LaSc3O6 (Imm2): control of the volume per atom by variation of the biaxial strain in the (010) plane

The biaxial strain in the (010) plane at which the volume per atom of LaSc3O6 (Imm2) reaches 12.58 Å³, within 0.01 Å³, is determined from calculations with SevenNet-0+D3(BJ) in SevenNet 0.13.0. The set of settings for which runs are possible is limited to -1, -0.5, 0, +0.5 and +1 %.

The initial run is performed at 0 % and gives 12.51 Å³. Because stretching a crystal usually gives it more volume, and the current value is too low, the search was moved to +0.5 %. There, 12.58 Å³ was obtained. This is within the tolerance of the target, 12.58 Å³, and the search was ended after two runs.